We look for the pressure that gives As4SeS (Pc) a density of 5.619 g/cm³, within 0.020 g/cm³, using rev-vdW-DF2 calculations in VASP 6.6.1. The settings that can be run are 0, 1, 2 and 3 GPa, and nothing in between.

The first run, at 2 GPa, gives 5.432 g/cm³. So far the result is too low, and it is known that pressure raises the density. The search therefore continues with 3 GPa and obtains 5.611 g/cm³. The target of 5.619 g/cm³ is now met within the tolerance, and the search is complete.